At which strain along [010] under uniaxial stress does the uniaxial stress of Al8SbAs7 (Pm) come to -2.635 GPa, within 0.200 GPa? Calculations with PBEsol in VASP answer this. At present, the runs are limited to -2.4, -1.2, +1.2 and +2.4 %.

At -1.2 %, the starting run gives -1.220 GPa.

So far the result is too high, and more stretching needs more tensile stress. This points to -2.4 % as the next setting. It gives -2.529 GPa. This is within the tolerance, so the search ends here.